Aim of this series: the thickness of a film with (10-10) faces giving CdTe (wurtzite) a band gap of 1.548 eV within 0.040 eV, found from runs with AM05 in SIESTA 5.4.2. Structures used here came from an earlier relaxation with PBE. The runs were limited to 4, 8.1, 12.1 and 16.2 Å. No other settings were possible.

A first calculation at 12.1 Å gave 1.321 eV. Since the value was too low and one run gave no direction, the next run was placed at 8.1 Å. Result: 1.527 eV. That met the target within the tolerance. The search was closed after two runs.